**Finding the pressure that gives Hf2Ti2VN5 (I4/mmm) a target mean nearest-neighbour distance**

Using UPET 0.3.1 at the PET-OMat-S level, we search for the pressure that brings the mean nearest-neighbour distance of Hf2Ti2VN5 (I4/mmm) to 2.057 Å within 0.002 Å. Within this study, simulations are restricted to 0, 4, 8 and 16 GPa.

The first run, at 0 GPa, gives 2.088 Å. The value so far is too high. Since pressure usually brings the atoms closer together, the next run uses 4 GPa and gives 2.080 Å. From a straight line through the two latest results, the target lies near 15.5 GPa. We use 16 GPa, the closest setting, and obtain 2.058 Å. This lies within the tolerance of the target, so the search ends after three runs.